### Finding the biaxial strain in the (001) plane that gives MnCoTe2 (Pmma) a chosen density

My aim was to find the biaxial strain in the (001) plane for which the density of MnCoTe2 (Pmma) comes to 8.736 g/cm³ with an accuracy of 0.020 g/cm³. I did this with PBEsol in VASP 6.6.1. Runs were possible only at -3, -2, -1 and 0 %, so I had to choose from these values.

I started at 0 % and got 8.622 g/cm³. Because stretching a crystal usually lowers its density, and my value was too low, I tried −1 % next and obtained 8.750 g/cm³. Since this lies within the tolerance, I took it as the final result and stopped. From an interpolation between the runs, 8.736 g/cm³ itself would be reached at about −0.89 %.